Searching films that contain zinc for a given band gap

We seek, among 16 films that contain zinc, a crystal whose band gap is 3.16 eV, to within 0.10 eV. Candidates are calculated one after another with r2SCAN in the unnamed code.

Earlier calculations give the mean nearest-neighbour distance of every candidate. These values are collected in the following table.

```
candidate,crystal structure,film,mean nearest-neighbour distance (Å)
Hf4ZnAu(110),–,"9 Å, Zn at the surface",2.863
MgZnTe2(110),I-42d,20.0 Å,2.668
ZnMoO4(001),P2/c,9.7 Å,1.809
ZnAlPS(11-20),R3m,5.7 Å,2.281
Ba2ZnAsN(010),P2_1/m,6.2 Å,2.236
MgZn3O4(010),Cm,8.1 Å,1.916
LaZnPO(101),P4/nmm,7.3 Å,2.330
Na6ZnSn2(010),C2/m,8.2 Å,2.903
ZnO(100),P4_2/mnm,11.0 Å,1.900
Zr6ZnSb2(10-10),P-62m,13.2 Å,2.845
SrZnO2(010),Pnma,6.6 Å,2.046
ZnCdTe2(010),Cm,8.8 Å,2.656
Mg2Zn2CdTe5(010),Imm2,4.4 Å,2.653
Zn2CdHg2Te5(010),Imm2,8.9 Å,2.696
Mg2Zn3CdO6(10-10),P31m,9.9 Å,1.942
MgZn4S5(100),Imm2,5.7 Å,2.287
```

Among films that contain zinc, a larger mean nearest-neighbour distance has in earlier results mostly gone together with a smaller band gap. The search draws on this tendency. The search starts with MgZn3O4(010). The result is 2.17 eV. The next candidate, ZnMoO4(001), has a smaller mean nearest-neighbour distance of 1.809 Å, since the last result was too low. It gives 3.11 eV. This lies within the tolerance. This crystal is the one that was sought.